**Finding the strain along [1-100] under uniaxial stress that gives InAs (wurtzite) a set volume per atom**

For InAs (wurtzite), we search for the strain along [1-100] under uniaxial stress that brings the volume per atom to 29.79 Å³. A result within 0.03 Å³ counts as a match. The method is PBE, and the program is VASP. Only the following settings are possible for the runs: -2, -1, 0, +1 and +2 %.

At −2 %, the first run gives 29.37 Å³.

The value so far is too low. We know that stretching a crystal usually gives it more volume. So the next run used −1 %. It gave 29.51 Å³.

We draw a straight line through the last two results. It meets the target at about +1.0 %. So we run at +1 %, the closest available setting, and get 29.78 Å³.

That is close enough to the target of 29.79 Å³. The search stops here.